**Screening crystals that contain yttrium for a target band gap**

Among 11 crystals that contain yttrium, we look for a band gap of 1.140 eV. Anything within 0.200 eV will do. The band gap comes from HSEsol calculations in the unnamed code, done for one candidate after another. The crystal structures were relaxed beforehand, with PBEsol.

Below is the known mean atomic mass of each candidate.

| candidate | structure | mean atomic mass (u) |
|---|---|---|
| YAlBi2O6 | P4/mmm | 62.98 |
| GdYN2 | P-6m2 | 68.54 |
| LaY2GaO6 | P3m1 | 48.24 |
| YGa2BN4 | Cm | 36.90 |
| YAgTeO | P3m1 | 85.09 |
| YScSiGeO7 | P1 | 31.51 |
| YScGa2O6 | R3 | 36.93 |
| Y2ScBN4 | Cm | 36.20 |
| LaY2ScO6 | P3m1 | 45.77 |
| LaY2AlO6 | P3m1 | 43.97 |
| LaYSc2O6 | P4/mmm | 41.37 |

For crystals that contain yttrium, past results show a trend. When the mean atomic mass is higher, the band gap is mostly smaller. We let this guide the search.

We start with YAgTeO. The result is 0.000 eV. To bring the value up, the next candidate has a lower mean atomic mass: GdYN2 (68.54 u). The result is 1.027 eV. That is our crystal. In total we made two runs.